Controlling the volume per atom of TaMo (Cmmm) through the biaxial strain in the (001) plane

The question addressed here was at which biaxial strain in the (001) plane the volume per atom of TaMo (Cmmm) would equal 16.22 Å³ to within 0.02 Å³. It was answered with PBEsol calculations in CP2K 2026.2. The grid of settings comprised -0.8, 0, +0.8 and +1.6 % only.

At 0 %, the initial calculation yielded 16.36 Å³.

The result was too high. It is known that stretching a crystal usually gives it more volume. The search therefore moved to -0.8 %, and this run gave 16.23 Å³.

The search was thus concluded at -0.8 %, with a value of 16.23 Å³ after two runs.